Finding a crystal with a given Young's modulus among crystals that contain zirconium

The aim of this search is to find which of 8 crystals that contain zirconium has a Young's modulus of 396.3 GPa, within 10.0 GPa. The Young's modulus is calculated with PET-OMAD-S in UPET for one candidate at a time.

Earlier calculations give the mean nearest-neighbour distance for each candidate, as shown in the following table.

<table>
<tr><th>candidate</th><th>mean nearest-neighbour distance (Å)</th></tr>
<tr><td>ZrTiCu2 (Amm2)</td><td>2.5824</td></tr>
<tr><td>ZrCd3 (I4/mmm)</td><td>3.0045</td></tr>
<tr><td>ZrNb7N8 (Pmmm)</td><td>2.1820</td></tr>
<tr><td>Zr2Hf2N3 (R3m)</td><td>2.2448</td></tr>
<tr><td>ZrTiC2 (Pmmn)</td><td>2.1982</td></tr>
<tr><td>Zr2HfTiN4 (P2/m)</td><td>2.2029</td></tr>
<tr><td>ZrAu2 (I4/mmm)</td><td>2.8813</td></tr>
<tr><td>ZrHf3CN3 (Amm2)</td><td>2.2496</td></tr>
</table>

Among crystals that contain zirconium, earlier results show that those with a larger mean nearest-neighbour distance mostly have a lower Young's modulus. This trend guided the choice of candidates. For ZrTiCu2, the first candidate, the Young's modulus is 71.2 GPa. With the result too low, ZrNb7N8 is chosen next for its smaller mean nearest-neighbour distance of 2.1820 Å. It gives 392.7 GPa. Since this lies within the tolerance, the crystal in question is the one sought, and the search stops after two runs.